## Minimum direct gap across crystals that contain tellurium

This page tracks a search among 11 crystals that contain tellurium. The goal is a minimum direct gap of 0.99 eV, give or take 0.03 eV. Candidates are calculated one by one with rVV10 in the unnamed plane-wave code.

We already have volumes per atom for all candidates from earlier calculations. They are listed below.

| candidate | structure | volume per atom (Å³) |
|---|---|---|
| PbTe | Cmcm | 35.4 |
| W4Te5S3 | Cm | 23.7 |
| W2TeSe3 | P3m1 | 22.6 |
| Sn4TeSeSO | Pm | 28.1 |
| Sn2Pb6Te3Se5 | Pm | 32.1 |
| W2MoTe6 | P3m1 | 26.7 |
| Mo2Te3S | Cm | 24.7 |
| MoTeSe | P-6m2 | 23.8 |
| WMoTe3S | P3m1 | 24.3 |
| TeH5C5N3 | P-1 | 12.0 |
| Ag2TeO3 | Pma2 | 16.2 |

We pick candidates using earlier results for crystals that contain tellurium. In that group, a larger volume per atom mostly means a smaller minimum direct gap.

1. We start with Ag2TeO3. The result is 1.74 eV.
2. Since the value is too high, we look for a larger volume per atom. Sn4TeSeSO has 28.1 Å³. It gives 0.79 eV.
3. Drawing a straight line through the last two results gives a volume per atom of about 25.6 Å³. We pick Mo2Te3S, whose volume per atom of 24.7 Å³ is closest. It gives 0.90 eV.
4. A linear estimate from the last two points suggests a volume per atom near 21.9 Å³. The closest remaining crystal is W2TeSe3, at 22.6 Å³. The result is 1.02 eV.

The result is close enough to the target. So this crystal is the one we wanted.